### Tuning the minimum optical phonon frequency of LiAlO2 (R-3m) by strain along [0001] under uniaxial stress

The strain along [0001] under uniaxial stress is sought at which the minimum optical phonon frequency of LiAlO2 (R-3m) comes to 223.8 cm⁻¹, within 0.9 cm⁻¹. The minimum optical phonon frequency is calculated with RPBE in the unnamed plane-wave code. Runs can be made only at -1.5, -1, -0.5 and 0 %.

First result, at 0 %, is 218.7 cm⁻¹. The starting setting was at one end of the range, and it fell short. Hence only settings on the opposite side are left, and -1 % is tried next, giving 230.1 cm⁻¹. The last two runs, joined by a straight line, put the target near -0.45 %. Run at -0.5 %, the closest available: 224.4 cm⁻¹. The result lies within the tolerance around the target 223.8 cm⁻¹. The search stops after three runs.